In this exercise, the pressure is varied until the mean nearest-neighbour distance of YScAlN3 (I4mm) equals 2.0577 Å within 0.0009 Å. The values are calculated with PBE using Quantum ESPRESSO. The search is restricted to the settings at which runs can be performed, namely 0, 3, 6, 9 and 12 GPa.

A first calculation at 3 GPa gives a value of 2.0648 Å. We know from physics that pressure usually brings the atoms closer together. With the present value too high, the appropriate next setting is 6 GPa, and the calculation there gives 2.0605 Å. A linear estimate from the last two results places the target near 8.0 GPa. We therefore run at 9 GPa, the nearest setting available, and obtain 2.0561 Å. Between the neighbouring settings 6 GPa and 9 GPa the result passes through the target value 2.0577 Å, but neither setting brings it within the tolerance. The best available choice is 9 GPa, which gives 2.0561 Å. A linear estimate between the two results places the target near 7.9 GPa.